Setting the density of AlGaSbAs (P3m1) by adjusting the pressure

We look for the pressure that brings the density of AlGaSbAs (P3m1) to 4.98 g/cm³, allowing a deviation of 0.01 g/cm³. Each run uses PBEsol+D3(BJ) in GPAW. Runs are possible at 0, 0.5, 1 and 1.5 GPa and at no other setting.

The search begins with a run at 0 GPa, which gives 4.88 g/cm³.
The value so far is too low. Since pressure raises the density, the next setting to try is 1 GPa, which gives 4.95 g/cm³.
From a straight line through the two latest points, the target should be near 1.43 GPa. At 1.5 GPa, the nearest possible setting, we get 4.98 g/cm³.
This is within the tolerance of the target, so the search ends here.